Which of 10 crystals of space group I-4m2 has a maximum zone-centre phonon frequency without LO shift of 348 cm⁻¹, within 20 cm⁻¹, is determined with PET-MAD-S 1.6 in UPET 0.3.1, the maximum zone-centre phonon frequency without LO shift being calculated for one candidate at a time. The table below lists the bulk modulus of the candidates as known from earlier calculations.

```
candidate  bulk modulus (GPa)
GaIn2Sb3                 43.9
AlGa2As2P                69.3
Zn5Se4S                  63.4
VInSi2O8                218.1
MgZn4S5                  72.0
ZnHg2Te3                 42.0
VMoC                    208.8
Nb4CN2                  237.9
Ga2InAsP2                67.3
Al2GaAsP2                74.4
```

It is known from earlier results for crystals of space group I-4m2 that the maximum zone-centre phonon frequency without LO shift is mostly higher when the bulk modulus is higher. The search is directed accordingly.

As the first candidate, MgZn4S5 is calculated, and its maximum zone-centre phonon frequency without LO shift comes out as 404 cm⁻¹. This is too high, so a crystal with a lower bulk modulus is taken next: Zn5Se4S, with 63.4 GPa. It gives 296 cm⁻¹. As the value is too low, AlGa2As2P is calculated next, its bulk modulus being higher at 69.3 GPa. The result is 386 cm⁻¹. As the value is too high, Ga2InAsP2 is calculated next, its bulk modulus being lower at 67.3 GPa. The result is 344 cm⁻¹. The crystal sought is thus found after four runs.